**Screening of crystals that contain cadmium for a target minimum direct gap**

A minimum direct gap of 1.6 eV, within 0.1 eV, is the target for a search among 13 crystals that contain cadmium. The calculations use PBEsol+D3 in GPAW 26.7.0, one candidate after another. Before these calculations, the structures had been relaxed with r2SCAN. Known values of the mean atomic mass for all candidates:

| candidate | mean atomic mass (u) |
|---|---|
| Cd2TeSe (P-4m2) | 107.85 |
| Zn5CdO6 (P3m1) | 44.61 |
| ZnCd5Te4Se2 (P3m1) | 107.98 |
| InCd2CuS4 (I-42m) | 66.43 |
| BeCd5Te4Se2 (P3m1) | 103.28 |
| Cd5SeS4 (Imm2) | 76.93 |
| Cd2Ge2N3Cl3 (R3) | 51.85 |
| Al2CdS4 (I-4) | 42.09 |
| MgCdSiGeO6 (R3) | 33.34 |
| ZnCdSeS (P3m1) | 72.21 |
| MgCdO2 (P3m1) | 42.18 |
| Mg3CdO4 (P-4m2) | 31.17 |
| Al2CdTe4 (I-4) | 96.68 |

Earlier results for crystals that contain cadmium show that those with a higher mean atomic mass mostly have a smaller minimum direct gap. This guides the choice among the candidates. Starting with MgCdO2, the result is 0.8 eV. Too low, so the search moves to a lower mean atomic mass. The choice is Mg3CdO4, with 31.17 u, which gives 1.7 eV. This crystal meets the target of 1.6 eV within the tolerance and is the one that was looked for.